# Tuning the volume per atom of Co3NiGe4 (R3) by biaxial strain in the (0001) plane

For Co3NiGe4 (R3), we look for the biaxial strain in the (0001) plane that gives a volume per atom of 11.497 Å³ within 0.020 Å³, using LDA calculations in CP2K. Runs are possible only at -1.6, -0.8, 0, +0.8 and +1.6 %, and the search therefore stays within this set.

The first run, at 0 %, gives 11.701 Å³. So far the value is too high. We know that stretching a crystal usually gives it more volume. The next run therefore uses −1.6 % and returns 11.483 Å³. This is close enough to the target of 11.497 Å³, and the protocol ends after two runs.